Among 12 crystals that contain titanium, one with a formation energy of -1.78 eV/atom, within 0.10 eV/atom, is wanted. The calculations are done with MACE-MPA-0 in MACE, candidate by candidate. The mean nearest-neighbour distance of each candidate is known from earlier calculations and is listed below.

```
candidate            mean nearest-neighbour distance (Å)
MgTi2O5 (Pmmn)                                     1.872
HfTi5N6 (P-6m2)                                    2.132
CaTiSeO2 (P3m1)                                    2.173
ZrTi2Pb3O9 (Cmm2)                                  2.022
TiInO3 (R3c)                                       2.007
Ce2TiO6 (P-3m1)                                    2.188
Ti3Nb2C2N3 (Imm2)                                  2.140
HfTiO4 (Cmmm)                                      2.003
HfTiNb2C4 (C2/m)                                   2.220
BaSr2Ti3O9 (P4/mmm)                                2.139
Ti2CoAuGe2 (Pmn2_1)                                2.509
TiC (rock salt)                                    2.166
```

For crystals that contain titanium, a larger mean nearest-neighbour distance has mostly gone together with a higher formation energy in earlier results, and this helps us decide which candidate to try.

The search starts with TiC, which gives -0.88 eV/atom. The value lies above the target. We therefore choose a crystal with a smaller mean nearest-neighbour distance, namely ZrTi2Pb3O9 (2.022 Å), which gives -2.51 eV/atom. Drawing a straight line through the previous two points, the target should be near a mean nearest-neighbour distance of 2.086 Å. The nearest remaining candidate is HfTi5N6, at 2.132 Å, which gives -1.72 eV/atom. With a result this close to -1.78 eV/atom, this crystal is the answer, found after three runs.